We want to find the strain along [110] under uniaxial stress at which GdCo4B4 (P4_2/nmc) has a volume per atom of 9.750 Å³, within 0.009 Å³. The runs are done with MACE-MPA-0 in MACE 0.3.16. Keep in mind that calculations are available only at -1.2, 0, +1.2 and +2.4 %, so the answer has to be one of these settings.

A first run at +1.2 % gives 9.819 Å³.

So far the result is too high. Recall that stretching a crystal usually gives it more volume. Following that, we try -1.2 % next and obtain 9.695 Å³.

A straight line through the last two runs reaches the target at about -0.1 %. The nearest available setting is 0 %, which gives 9.756 Å³.

This meets the target of 9.750 Å³ within the tolerance, so no further runs are needed.